Which of 10 crystals that contain strontium has a Debye temperature of 352.3 K, within 10.0 K? We calculate the Debye temperature one candidate at a time with PET-OMAD-S in UPET. Previous calculations provide the following values of mean nearest-neighbour distance for the candidates:

| candidate | structure | mean nearest-neighbour distance (Å) |
|---|---|---|
| SrAu2Si2 | I4/mmm | 2.64 |
| BaSrFe4P4 | Cmmm | 2.39 |
| SrCu2Si2 | I4/mmm | 2.56 |
| SrGa3Pt | I4mm | 2.64 |
| SrPb3Se4 | Pm-3m | 3.06 |
| SrSi2 | P4_332 | 2.66 |
| Sr2CaO3 | P-3m1 | 2.49 |
| SrAlSnH | P3m1 | 2.19 |
| Sr2BrN | R-3m | 2.76 |
| SrHf5 | P2/m | 3.06 |

Guided by earlier results for crystals that contain strontium, in which the Debye temperature is mostly lower where the mean nearest-neighbour distance is larger, the search proceeds accordingly.

1. Starting with Sr2CaO3, we obtain a Debye temperature of 475.1 K.
2. To lower the result, the search moves to a larger mean nearest-neighbour distance with Sr2BrN (2.76 Å), which gives 285.5 K.
3. A straight line through the last two results puts the target at a mean nearest-neighbour distance of about 2.66 Å. Of the remaining candidates, SrSi2 comes nearest (2.66 Å) and gives 347.8 K.

After three runs, this crystal is identified as the one sought.